This entry determines, by calculations with r2SCAN in VASP, the biaxial strain in the (001) plane that brings the volume per atom of Ta2NbW3 (Cmmm) to 17.14 Å³ within 0.03 Å³. The available runs are limited to the settings -2, -1, 0, +1 and +2 %.

At 0 %, the starting point, the result is 16.82 Å³. It is known that stretching a crystal usually gives it more volume. With the current value too low, the appropriate next setting is therefore +2 %, giving 17.14 Å³. That result lies within the tolerance, and the search is complete.